Setting the band gap of GaS (P6_3/mmc) by biaxial strain in the (0001) plane

Target: a band gap of 1.59 eV for GaS (P6_3/mmc), to within 0.02 eV, by varying the biaxial strain in the (0001) plane. Calculations were done with PBE+D3(BJ) in VASP. Only -1.6, -0.8, 0, +0.8 and +1.6 % can be used as settings for the runs.

A first calculation at 0 % yields 1.54 eV.

That is too low, and one run does not show which way to go, so we tried −0.8 % next, which gives 1.60 eV.

That meets the tolerance, and the search finishes after two runs.

By interpolation, the value 1.59 eV itself lies at about −0.667 %.